### Adjusting pressure to set the minimum direct gap of W2Mo2Se5S3 (P3m1)

This search determines the pressure that brings the minimum direct gap of W2Mo2Se5S3 (P3m1) to 1.425 eV, within 0.020 eV. Calculations use GFN1-xTB and are performed in tblite. Runs are available only at the following settings: 0, 2, 4, 6 and 8 GPa.

Run 1, at 0 GPa: 1.016 eV. The first run used a setting at one end of the available range and gave a value below the target. Only settings on one side remain. The next run uses 4 GPa and gives 1.303 eV. A straight line through the two most recent results crosses the target at approximately 5.7 GPa. Calculated at 6 GPa: 1.413 eV. This value lies within the tolerance around the target of 1.425 eV, so the search stops here.

Summary of all runs, in the order carried out:

<table>
<tr><th>pressure (GPa)</th><th>minimum direct gap (eV)</th></tr>
<tr><td>0</td><td>1.016</td></tr>
<tr><td>4</td><td>1.303</td></tr>
<tr><td>6</td><td>1.413</td></tr>
</table>